Goal: find the pressure at which the volume per atom of Zn3GaInO6 (R3m) equals 11.304 Å³ to within 0.050 Å³. Method: PBE calculations in SIESTA 5.4.2. For this question, the set of allowed settings is fixed: 0, 5, 10 and 15 GPa.

We start at 0 GPa. The result is 12.366 Å³. The next run uses 5 GPa and gives 11.948 Å³. This choice follows from two facts: the value so far is too high, and pressure lowers the volume per atom. The linear estimate from the last two runs is about 12.7 GPa. At 15 GPa, the nearest available setting, the result is 11.323 Å³. This result is within the tolerance, and the search ends after three runs.